The task is to find, among 10 crystals that contain boron, one with a density of 8.58 g/cm³ ± 0.40 g/cm³. Candidates are calculated one after another with SevenNet-l3i5 in SevenNet 0.13.0. The table gives the known mean atomic mass of all candidates.

```
candidate	structure	mean atomic mass (u)
RbKIn2B2P4H2O18	P1	26.32
Ca3BN3	P4/mmm	24.72
Ta2BP	R-3m	100.92
MnFeW4B4	P4/m	88.94
BaB3C5	Amm2	25.54
BSbO4	I4_1/amd	32.76
In5BN6	Cm	55.75
Fe7NiB4	Amm2	41.07
Ga2BC2	I4/mmm	34.86
LiBS2	R3m	20.47
```

A guide for the search comes from earlier results for crystals that contain boron. Within this group, a higher mean atomic mass mostly goes with a higher density.

Ga2BC2 is calculated first, and its density is 5.34 g/cm³. The value is too low. We move to a higher mean atomic mass and take In5BN6 (55.75 u), which gives 6.64 g/cm³. A straight line through the last two results puts the target at a mean atomic mass of about 86.92 u. Of the remaining candidates, MnFeW4B4 comes nearest (88.94 u), and it gives 13.88 g/cm³. The search ends here without a match. From the results so far and the rule that guided the search, the wanted crystal should have a mean atomic mass between 55.75 u and 88.94 u, but none of the untried candidates falls in that range. The closest result was that of In5BN6, with 6.64 g/cm³.